### MgCu2 (cubic Laves): adjusting the pressure to set the lattice parameter a

To find the pressure at which MgCu2 (cubic Laves) has a lattice parameter a of 6.835 Å (within 0.010 Å), I ran PBEsol calculations in ABINIT. Only 0, 5, 10 and 15 GPa are available as settings for the runs.

A first calculation at 0 GPa returns 6.932 Å. So far the value is too high. The next setting follows from the fact that pressure usually shortens the lattice parameters, which points to 5 GPa. Its result is 6.834 Å. This is close enough to 6.835 Å, and the search ends after two runs. An interpolation between the runs puts the exact value of 6.835 Å at roughly 4.95 GPa.